This memo tracks a search over 11 crystals of four elements. Target formation energy: -0.3673 eV/atom, within 0.0900 eV/atom. Runs use SevenNet-0 in SevenNet, one crystal at a time.

The table lists the mean nearest-neighbour distance for each candidate, from earlier calculations.

```
candidate    structure  mean nearest-neighbour distance (Å)
Al2In2S5O           C2                                2.251
LiHf2InO6           R3                                2.060
SiPbB2O6           R-3                                1.549
Th2SiGeTe2      P4/nmm                                3.083
NiPd2RuGe2      P4/nmm                                2.431
Nb2WCN2           P3m1                                2.216
ScPb2BiO6        Fm-3m                                2.255
Fe2CoNi2Pt3       Cmmm                                2.578
MgAl4CdO8        F-43m                                1.958
YScGa6N8          C2/m                                2.102
ZrNbSn2O6       P4/mmm                                2.228
```

In earlier results for crystals of four elements, mean nearest-neighbour distance and formation energy mostly rise together. A larger mean nearest-neighbour distance points to a higher formation energy. The next candidate is picked on that basis.

Run 1 is SiPbB2O6. The formation energy comes out at -2.2555 eV/atom. The result is below target. We move to a larger mean nearest-neighbour distance and pick ScPb2BiO6 (2.255 Å). Result: -1.6103 eV/atom. Too low. Next is a crystal with a larger mean nearest-neighbour distance: Fe2CoNi2Pt3, at 2.578 Å. It gives -0.1104 eV/atom. By a straight line through the last two results, the target lies near 2.523 Å in mean nearest-neighbour distance. NiPd2RuGe2 is closest at 2.431 Å. It gives -0.3985 eV/atom. This is the crystal that was looked for. The search ends after four runs.